Here the question is at what biaxial strain in the (0001) plane the mean nearest-neighbour distance of Li6ZnCd (R-3m) comes to 2.7647 Å within 0.0030 Å, and it is answered by TPSS calculations run in VASP. Runs are restricted to -3.6, -2.4, -1.2 and 0 %.

A value of 2.7762 Å is obtained in the first run, at 0 %. Because stretching a crystal usually moves its atoms apart, a result that is too high points to -1.2 % as the next setting. That run gives 2.7654 Å. With this value inside the tolerance, the search is complete.